Task: among 13 crystals of four elements, find one whose formation energy is -0.503 eV/atom, within 0.100 eV/atom. The formation energy comes from MACE-MPA-0 calculations in MACE, done one at a time. Known values of the mean nearest-neighbour distance, from earlier calculations, are listed for each candidate below.

```
candidate    structure  mean nearest-neighbour distance (Å)
Ni2Pt2SiGe       P-6m2                               2.4658
Al4In2As3P3         Cm                               2.4314
Fe2Co2Ni7Cu      P-4m2                               2.4899
PdPt2IrSi4          Pm                               2.4319
GaIn2As2P         P3m1                               2.5476
YPbPO           P4/mmm                               2.6552
FeNiPdIr          Pmmm                               2.6293
Ba2TaBiO6       P2_1/c                               2.2123
ZrTiGe2O6         Amm2                               1.9565
Zr6FeTeS           P-6                               2.6862
PdPt5Si5Ge        Pmm2                               2.4440
HfSi2SnO8          I-4                               1.7436
EuSnCl2O2         P4mm                               2.4680
```

Previous results for crystals of four elements suggest a link: a larger mean nearest-neighbour distance mostly comes with a higher formation energy. The choice of candidates follows this.

For a start, ZrTiGe2O6 is taken. Its formation energy is -2.344 eV/atom. Too low. The search moves to a larger mean nearest-neighbour distance and takes Ni2Pt2SiGe (2.4658 Å). Its result is -0.370 eV/atom. A straight line through the last two results reaches the target at a mean nearest-neighbour distance near 2.4315 Å. Next is Al4In2As3P3, closest at 2.4314 Å, which gives -0.437 eV/atom. This crystal meets the target, which ends the search after three runs.